This entry records a search among 13 point defects in crystals that contain sulfur for one with a change in volume per atom of 3.083 %, to within 0.200 %. Candidates are calculated one after another using PBE+D3(BJ) in GPAW. From previous calculations, the following values of the distance to the site's neighbours are known for the candidates.

| candidate | crystal structure | defect | mean distance to neighbours (Å) |
|---|---|---|---|
| ScNbSe2S2 | P3m1 | I-doped, cell of 24 atoms | 2.86 |
| WS2 | P6_3/mmc | 6.25% As | 2.53 |
| VMoSe2S2 | P-6m2 | I-doped, cell of 24 atoms | 2.71 |
| VSbS4 | P-6m2 | Hf-doped, cell of 24 atoms | 2.54 |
| Sb2SeSI2 | Pmn2_1 | Cd-doped, cell of 24 atoms | 2.71 |
| TaMoSe3S | P3m1 | 16.7% P | 2.46 |
| Mo2TeSe2S | P3m1 | I-doped, cell of 24 atoms | 2.74 |
| Mo4Se7S | P3m1 | 8.33% Nb | 2.56 |
| VS2 | CdI2 type | 25% Sb | 2.81 |
| WMo3S8 | Pmm2 | Re-doped, cell of 24 atoms | 2.39 |
| Ga3InSe3S | P3m1 | Cl-doped, cell of 32 atoms | 2.61 |
| AlAsSe2S2 | P-4 | Ge-doped, cell of 24 atoms | 2.32 |
| TiS2 | CdI2 type | P-doped, cell of 27 atoms | 2.44 |

For point defects in crystals that contain sulfur, previous results indicate that the change in volume per atom is mostly larger when the distance to the site's neighbours is larger. This is used to order the candidates. Starting with I-doped ScNbSe2S2, the result was 3.820 %. As the value is too high, the search moved to a smaller distance to the site's neighbours, choosing I-doped Mo2TeSe2S (2.74 Å). The calculation gave 3.011 %. This identifies the crystal in question, and no further candidates were examined.